Biaxial strain in the (110) plane as a control on the volume per atom of ZrSiS (P4/nmm)

At which biaxial strain in the (110) plane would the volume per atom of ZrSiS (P4/nmm) come to 16.00 Å³, within 0.04 Å³? We answered this with PET-OMat-S+D3(BJ) runs in UPET 0.3.1. The available runs covered -3, -2, -1 and 0 % and no other settings.

At 0 %, the first result was 16.54 Å³. The result so far was too high. It is known that stretching a crystal usually gives it more volume, so -2 % was chosen next and gave 16.00 Å³. It was within the tolerance, so the search stopped there.